Calculations with PBE+D3(BJ), performed in VASP, were used to establish at which biaxial strain in the (0001) plane the effective hole mass of Ga8Se7S (P3m1) came to 0.30 mₑ within a tolerance of 0.01 mₑ. Runs were possible only at the following settings: -3.6, -2.4, -1.2 and 0 %.

The search began at 0 %, where the result was 0.23 mₑ. Since the first run already lay at an end of the range and fell below the target, the remaining choices lay on a single side. The search moved to -1.2 %, where the result was 0.27 mₑ. A linear estimate from the last two runs placed the target near -2.1 %. The run was made at the closest available setting, -2.4 %, and gave 0.30 mₑ. This value satisfied the tolerance set for the target, and the search finished after three runs in total.